For Ti4C3N (R-3m), the mean nearest-neighbour distance should reach 2.1345 Å, within 0.0010 Å. The biaxial strain in the (0001) plane needed is found with MACE-MPA-0 in MACE 0.3.16. The choice is limited to -2.25, -1.5, -0.75 and 0 %, since runs are possible only there.

The first run, at -1.5 %, gives 2.1282 Å. -0.75 % comes next and gives 2.1349 Å. It was chosen because the value so far is too low and stretching a crystal usually moves its atoms apart. That is close enough to 2.1345 Å. The search needed two runs in all. By interpolation, the value 2.1345 Å itself lies at about -0.795 %.